**Finding the share of Sb replaced by As that gives ZrTiAl2Sb2 (F222) the lattice parameter a I want**

To find the share of Sb replaced by As at which ZrTiAl2Sb2 (F222) has a lattice parameter a of 5.417 Å (within 0.003 Å), I ran a series of PBE calculations with VASP. The choice is restricted to 0, 8.33, 12.5 and 25 %, since those are the only settings at which runs can be made.

The first run, at 8.33 %, gives 5.425 Å. That is higher than wanted. To find out in which direction to move, a second run was done at 12.5 %, with the result 5.417 Å. That meets the target within the tolerance, so we can stop here.